Finding the biaxial strain in the (001) plane that gives WMoSe2S2 (Pm) the wanted effective hole mass

The question is at which biaxial strain in the (001) plane the effective hole mass of WMoSe2S2 (Pm) reaches 0.856 mₑ, within 0.005 mₑ. I answered it with PBE+D3(BJ) calculations in VASP. The calculations can only be done at -1.5, -1, -0.5 and 0 %. Any answer has to come from that set.

First run: 0 %, giving 0.826 mₑ. That first value was too low, and because it came from the setting at the edge of the range, there's just one direction left to try. -1 % came next and gave 0.892 mₑ. A straight line through the last two runs hits the target at about -0.45 %. The nearest setting available is -0.5 %, which gives 0.857 mₑ. That's within the tolerance, so the search is done.